Share of O replaced by S and the lattice parameter b of Sr2CuO3 (Immm)

At which share of O replaced by S does the lattice parameter b of Sr2CuO3 (Immm) equal 4.5011 Å, within 0.0500 Å? The question is answered by r2SCAN calculations in VASP 6.6.1. Results may be obtained at 0, 33.3, 66.7 and 100 %, but not at intermediate or other settings.

The initial run is made at 66.7 % and gives 4.3985 Å. This value is too low, and a single run does not show which way to go. A second run is therefore made at 33.3 %, giving 4.3445 Å.

Since the last step went in the wrong direction, the setting is moved to the other side, to 100 %, giving 4.6690 Å. The search ended without a matching setting. The results for 66.7 % and 100 %, adjacent among the available settings, bracket the target of 4.5011 Å, yet both lie outside the tolerance. The nearest result, 4.3985 Å, belongs to 66.7 %, and a straight line between the two results reaches the target at approximately 79 %.